The aim is to find, among 12 crystals of four elements, a crystal whose maximum zone-centre phonon frequency without LO shift is 500 cm⁻¹ to within 30 cm⁻¹. Candidates were calculated one after another using SevenNet-0 in SevenNet. The known mean atomic masses of the candidates are as follows.

```
candidate    structure  mean atomic mass (u)
Zr4AlInC2        P-6m2                  66.3
Lu2NbVO8           I-4                  51.8
AlIn3Bi2P2          P1                 106.4
SrCaCu2Bi4        P4mm                 136.3
KScTi2O6          Amm2                  27.6
HfCo2MoSi2      Pmc2_1                  74.7
Ni2Pt2SiGe3         Pm                  94.2
KLaHf2O6          Amm2                  63.1
SrTiAl2O6          R32                  28.5
AlNiAgRu         F-43m                  73.7
SrCdCuPd         F-43m                  92.5
ZrCoNiSi2        I-4m2                  53.0
```

The selection is guided by earlier results for crystals of four elements: in these, a higher mean atomic mass mostly goes with a lower maximum zone-centre phonon frequency without LO shift. For AlNiAgRu, the first candidate, the calculated maximum zone-centre phonon frequency without LO shift is 213 cm⁻¹. The next candidate is SrTiAl2O6, selected for its lower mean atomic mass of 28.5 u, since the previous value was too low. Its result is 827 cm⁻¹. The last two results define a straight line. It reaches the target at a mean atomic mass of about 52.6 u. Among those left, ZrCoNiSi2 is closest, at 53.0 u, and gives 471 cm⁻¹. Since the value is within the tolerance, this crystal is identified as the one sought, and no further candidates need to be examined.